The target was a lattice parameter a of 2.973 Å, within 0.002 Å, for TiNbW2C4 (Pmm2), to be reached by choosing the pressure. The calculations were done with r2SCAN in VASP. The calculations could be set up only at the following settings: 0, 5, 10 and 15 GPa.

The search began at 15 GPa, which gave 2.924 Å.
The value so far was too low. Since pressure usually shortens the lattice parameters, the next run used 5 GPa, which gave 2.955 Å.
From the last two runs, a linear estimate placed the target near −0.8 GPa. The closest setting that could be used was 0 GPa, where the value was 2.972 Å.
This met the target within the tolerance. In all, three runs were made.